Hunting through crystals of four elements for a target effective hole mass

The task: find among 12 crystals of four elements one whose effective hole mass is 1.328 mₑ, within 0.080 mₑ. I worked through the candidates one at a time with r2SCAN in VASP 6.6.1. The structures themselves come from an earlier relaxation with PBE.

I started from earlier calculations, which provide the minimum direct gap of every candidate, as listed below.

\begin{tabular}{lrr}
\hline
candidate & structure & minimum direct gap (eV) \\
\hline
MgZn2SnO4 & P3m1 & 0.79 \\
ScZn2CuSe4 & I-42m & 1.73 \\
YAlBN3 & P3m1 & 2.11 \\
BaTi2SnO6 & Pmm2 & 2.46 \\
Li3TaTe4O12 & P1 & 3.53 \\
LuScSi2O7 & C2 & 5.32 \\
CaLi3MnN3 & R-3 & 1.50 \\
SrMoGeO6 & P312 & 2.32 \\
KHfAsCl2 & P-6m2 & 1.15 \\
K6IBrO2 & P4/mmm & 1.36 \\
Rb3K3Ag2O2 & Pmmm & 0.36 \\
AlGaIn2O6 & P-6m2 & 2.49 \\
\hline
\end{tabular}

Among crystals of four elements, earlier results suggest that a larger minimum direct gap mostly goes with a larger effective hole mass. That gave me a way to choose. First up is SrMoGeO6, with an effective hole mass of 2.560 mₑ. The value is too high, so the next candidate has a smaller minimum direct gap: Rb3K3Ag2O2, at 0.36 eV, giving 1.283 mₑ. So this is the crystal the search was meant to find.